Selection of a crystal by ionisation energy from films with (100) faces

An ionisation energy of 6.3 eV, to within 0.1 eV, is the aim of a search among 8 films with (100) faces. Candidates are calculated one at a time with HSE06@PBE in GPAW. All calculations were performed on structures relaxed with r2SCAN.

The table below lists the band gap of the candidates as known from earlier calculations.

```
candidate,crystal structure,film,band gap (eV)
Cd3Se2S(100),I-4m2,4.3 Å,2.7
CsAuO(100),Cmcm,5.8 Å,2.3
Al5AsP4(100),Imm2,7.8 Å,2.1
Pb4TeSeS2(100),C2/m,14.1 Å,1.7
Cd2TeSe(100),Pmn2_1,4.5 Å,2.7
ZrSe2(100),Pca2_1,10.0 Å,1.7
CsCSN(100),Pnma,12.3 Å,5.1
AlInAsP(100),Pmn2_1,8.2 Å,2.1
```

Earlier results for films with (100) faces indicate that a larger band gap mostly comes with a higher ionisation energy, and the candidates are chosen with this in mind. The search starts with CsAuO(100), giving 3.4 eV. As the value is too low, CsCSN(100) is calculated next, its band gap being larger at 5.1 eV. The result is 6.3 eV. This crystal is therefore the one sought, and the search is ended.